We ask at which thickness of a film with (100) faces the work function of RuSe2 (Pnnm) reaches 4.741 eV, within 0.005 eV, and answer this with PBE calculations in GPAW. Runs are available at 4.9, 7.4, 9.8 and 12.3 Å and at no other settings.

Our first calculation was done at 7.4 Å. It yields 4.833 eV. The value lies above the target. With only one point we cannot tell the direction, so we tried 12.3 Å next and obtained 4.739 eV. This is within the tolerance of the target value, so the search ends here after two runs.